Using UPET at the PET-OMAD-S level, we searched for the strain along [010] under uniaxial stress giving Sc5InN6 (P2/m) a density of 5.13 g/cm³, within 0.01 g/cm³. Only -1, 0, +1 and +2 % can be used as settings for the runs.

We started at 0 %, which gives 5.15 g/cm³.

So far the result is too high, and stretching a crystal usually lowers its density. That points to +1 %, which gives 5.13 g/cm³.

That falls within the tolerance, which ends the search after two runs.